For Nb3Au (Pm-3n), which strain along [110] under uniaxial stress gives a density of 11.307 g/cm³, within 0.010 g/cm³? We answer this with calculations in VASP 6.6.1, using PBEsol. Runs are possible at 0, +1.5, +3 and +4.5 % and at no other settings.

We begin at 0 %, which gives 11.429 g/cm³. The value so far is too high. Since stretching a crystal usually lowers its density, the next setting to try is +3 %, which gives 11.337 g/cm³.

A linear estimate from the last two runs puts the target at roughly +4.0 %. We therefore run at +4.5 %, the closest available setting, and obtain 11.282 g/cm³. The target of 11.307 g/cm³ lies between the results for +3 % and +4.5 %, which are neighbouring settings, yet neither result falls within the tolerance. The closer of the two is +4.5 %, with 11.282 g/cm³. A straight line between the two results reaches the target at about +3.8 %.